Which biaxial strain in the (0001) plane gives Si3Ge3N8 (P-6) the wanted electronic permittivity

Target: an electronic permittivity of 4.77 ± 0.01 for Si3Ge3N8 (P-6), by adjusting the biaxial strain in the (0001) plane. Calculations: PBEsol, the unnamed code. Runs are restricted to -1.2, 0, +1.2 and +2.4 %, and no other settings can be requested.

The search begins at 0 %, with a result of 4.72. The value is too low. With a single point the direction is unclear, so we try −1.2 %, which gives 4.70. The last two runs, joined by a straight line, point to about +3.0 %. The closest setting we can use is +2.4 %, giving 4.84. The target lies between the results at 0 % and +2.4 %, so the next run is at +1.2 %. It gives 4.77. With this result inside the tolerance, the search is complete.